Tuning the mean nearest-neighbour distance of Ni2SbAs (P-6m2) by pressure

This page records a search for the pressure that brings the mean nearest-neighbour distance of Ni2SbAs (P-6m2) to 2.424 Å (tolerance 0.002 Å), using PBEsol as implemented in VASP. Results can be obtained at 0, 2, 4, 6 and 8 GPa, but not at intermediate or further settings.

The search begins at 0 GPa, where the result is 2.455 Å. So far the value is too high. It is known that pressure usually brings the atoms closer together. The search therefore continues with 4 GPa, and the result is 2.434 Å.

From a linear estimate based on the last two runs, about 5.9 GPa is expected to give the target. The calculation is therefore run at 6 GPa and returns 2.424 Å. As this lies within the tolerance around the target value, 2.424 Å, the search stops here after three runs.